### The lattice parameter b of Zn2Hg4Te3Se3 (Pm) as a function of share of Se replaced by S: locating a target value

At which share of Se replaced by S does Zn2Hg4Te3Se3 (Pm) reach a lattice parameter b of 4.3291 Å, within 0.0050 Å? We determine this by PBEsol calculations with VASP. No settings other than 0, 33.3, 66.7 and 100 % can be used for a run.

The starting point is 100 %, with a result of 4.2577 Å. The first run used a setting at one end of the available range, and its result came out too low. Only settings on one side are left to try, so the next run uses 33.3 %. It gives 4.3311 Å. That is close enough to the target, and no further run is needed.